I want to know at which biaxial strain in the (100) plane the density of CoPdPt2Si4 (Pm) comes to 9.56 g/cm³, within 0.02 g/cm³. To find out, I run PBE calculations in VASP 6.6.1. I can only run the calculation at the following settings: -2, -1, 0, +1 and +2 %.

The first run, at 0 %, gives 9.68 g/cm³. My result is too high at this point. Since stretching a crystal usually lowers its density, the next setting should be +2 %. It gives 9.45 g/cm³. A straight line through the last two runs reaches the target at about +1.0 %. The nearest setting available is +1 %, which gives 9.57 g/cm³. This is within the tolerance, so the search ends here.